This search covered 13 crystals that contain tin and sought a maximum atomic spin moment of 0.618 μB, within 0.100 μB. Each candidate was calculated individually with r2SCAN using the unnamed code. Earlier calculations had provided the mean nearest-neighbour distance for every candidate, as summarised in the following table.

| candidate | structure | mean nearest-neighbour distance (Å) |
|---|---|---|
| Co3Au3Sn2 | R-3m | 2.62 |
| CdCu2SnO4 | P-3m1 | 1.90 |
| AlFe6SnC2 | Fm-3m | 2.08 |
| Ga2Co3GeSn | C2/c | 2.43 |
| Fe2NiSn | F-43m | 2.59 |
| ZnCuSn2O6 | R3 | 2.04 |
| CaCoNiSn2 | I-4m2 | 2.68 |
| FeRu5Sn6 | C2/m | 2.67 |
| CoNiPd4Sn2 | Pmmm | 2.72 |
| AlFe6SnC2 | P4/mmm | 2.08 |
| Na2CoSnO4 | C2/m | 2.16 |
| MnPtSn | half-Heusler | 2.69 |
| HoOs2Sn2 | I4/mmm | 2.76 |

Candidates were chosen according to earlier findings for crystals that contain tin, in which a larger mean nearest-neighbour distance mostly accompanied a larger maximum atomic spin moment. First, 4.083 μB was obtained for MnPtSn. The value lay above the target, and the search moved to a smaller mean nearest-neighbour distance. The candidate CdCu2SnO4, with a mean nearest-neighbour distance of 1.90 Å, gave 0.179 μB. A straight line through the last two results placed the target at a mean nearest-neighbour distance of about 1.99 Å. Of the remaining candidates, ZnCuSn2O6 came closest, with 2.04 Å, and gave 0.686 μB. This value fell within the tolerance, so the crystal was accepted and the search was concluded.